Finding the pressure that gives LiRh2As (Heusler) a chosen density

Using r2SCAN in GPAW 26.7.0, we look for the pressure at which LiRh2As (Heusler) has a density of 9.57 g/cm³, give or take 0.03 g/cm³. The workflow can run calculations only at 0, 3, 6 and 12 GPa.

At 0 GPa, the first calculation gives 9.25 g/cm³.

So far the result is too low, and pressure raises the density. The search therefore moves to 6 GPa, on the side that corrects this, and obtains 9.55 g/cm³. With that, the target is reached within the tolerance and the workflow stops.